**Finding the biaxial strain in the (110) plane at which BaSrHf2O6 (I-42m) reaches a target band gap**

The task is to find the biaxial strain in the (110) plane at which BaSrHf2O6 (I-42m) has a band gap of 6.032 eV, to within 0.001 eV. Calculations with PBEsol0, performed in VASP, provide the answer. All structures were first relaxed with PBE, and the calculations were then performed on them. Each run must use one of the following settings: -2, -1, 0, +1 and +2 %.

At +2 %, the calculation yields 5.843 eV. An extreme setting was tried first. Its result falls short of the target, which leaves settings on one side only. Next: 0 %, with 6.024 eV. The value moved toward the target without reaching it. Continuing in the same direction, -1 % gives 6.029 eV. The last two runs suggest, by a linear estimate, a setting of about -1.6 %. The closest one available is -2 %, and it yields 6.032 eV. The result falls within the tolerance, and the search stops after four runs.